### Films that contain magnesium screened for ionisation energy

Target: an ionisation energy of 4.962 eV, within 0.100 eV. Candidates: 16 films that contain magnesium. Method: LDA in VASP, one candidate per run. The crystal structures had been relaxed with PBE before these calculations.

Values of band gap for each candidate, from earlier calculations, are listed below.

| candidate | crystal structure | film | band gap (eV) |
|---|---|---|---|
| Mg2Sn2As3(11-20) | R3m | 8.1 Å | 0.384 |
| MgCdTe2(11-20) | R3m | 9.3 Å | 1.728 |
| Mg2AsI(11-20) | R3m | 4.4 Å | 1.779 |
| MgSiO3(11-20) | R3c | 9.8 Å | 3.284 |
| CaMg2Bi2(11-20) | P-3m1 | 7.2 Å | 0.369 |
| CaMg2BiAs(11-20) | – | 10 Å, As at the surface | 0.590 |
| MgBe3O4(11-20) | P3m1 | 7.2 Å | 3.939 |
| MgTe(110) | zinc blende | 6.9 Å | 2.260 |
| MgSiN2(100) | Pna2_1 | 8.0 Å | 2.110 |
| Na4MgTe2Cl2(100) | I4/mmm | 8.8 Å | 1.061 |
| MgZnSe2(10-10) | P6_3mc | 10.8 Å | 1.612 |
| SrMg2N2(11-20) | P-3m1 | 3.6 Å | 0.507 |
| MgZnO2(11-20) | P3m1 | 6.6 Å | 2.149 |
| MgSnO3(11-20) | R-3 | 10.7 Å | 1.180 |
| MgGeO3(001) | C2/m | 5.9 Å | 2.225 |
| MgSn2O3(010) | P2_1/m | 8.0 Å | 1.397 |

Among films that contain magnesium, a larger band gap has mostly been found together with a higher ionisation energy in earlier results. This trend is used to select candidates.

First run: MgSiN2(100), with an ionisation energy of 5.083 eV. Too high. Moving to a smaller band gap, the next run is Mg2AsI(11-20) (band gap 1.779 eV), with a result of 5.434 eV. Contrary to expectation, Mg2AsI(11-20) lies further from the target. Factors other than the band gap evidently matter, and the search goes on. Since the value is above the target, MgSn2O3(010) is chosen next for its smaller band gap of 1.397 eV. It yields 4.939 eV. With this result the target of 4.962 eV is met. This is the crystal sought.